# Screening crystals of space group P-31m by net spin moment per atom

This entry searches 11 crystals of space group P-31m for one with a net spin moment per atom of 1.687 μB, allowing 0.060 μB. I calculate candidates in turn with r2SCAN, using the unnamed plane-wave code. Below, the candidates are listed with their mean nearest-neighbour distance, taken from earlier calculations.

```json
[
  {"candidate": "Co7Ni2", "mean nearest-neighbour distance (Å)": 2.461},
  {"candidate": "Fe7Ni2", "mean nearest-neighbour distance (Å)": 2.491},
  {"candidate": "Mn2FeC6N6", "mean nearest-neighbour distance (Å)": 1.362},
  {"candidate": "FeCo8Ni3", "mean nearest-neighbour distance (Å)": 2.474},
  {"candidate": "Mn2N", "mean nearest-neighbour distance (Å)": 1.958},
  {"candidate": "NiSb2O6", "mean nearest-neighbour distance (Å)": 2.008},
  {"candidate": "Mn2ZnO6", "mean nearest-neighbour distance (Å)": 1.878},
  {"candidate": "CaCo2O6", "mean nearest-neighbour distance (Å)": 1.878},
  {"candidate": "Ni2Rh7", "mean nearest-neighbour distance (Å)": 2.622},
  {"candidate": "CoAs2O6", "mean nearest-neighbour distance (Å)": 1.865},
  {"candidate": "Mn2FeP6C6", "mean nearest-neighbour distance (Å)": 1.711}
]
```

Among crystals of space group P-31m, the mean nearest-neighbour distance and the net spin moment per atom have mostly risen together in earlier results: where the mean nearest-neighbour distance is larger, the net spin moment per atom is usually larger. The search uses this as a guide.

Starting with Fe7Ni2, the net spin moment per atom is 2.360 μB. Above target. The next choice is Mn2N, with a smaller mean nearest-neighbour distance of 1.958 Å, giving 1.669 μB. With this, the crystal that meets the target of 1.687 μB is found, and the search ends.